At which strain along [010] under uniaxial stress does the uniaxial stress of VInSe4 (P2_1/c) come to 1.173 GPa, within 0.100 GPa? This was determined from PBEsol calculations performed in VASP. Runs are available at -1, -0.5, +0.5 and +1 % and at no other settings.

An initial calculation at +0.5 % returned 0.577 GPa.

The value obtained so far was too low. Since more stretching needs more tensile stress, the next run used +1 %, which gave 1.142 GPa. The result is within the tolerance, and no further runs were needed. In total the search took two runs.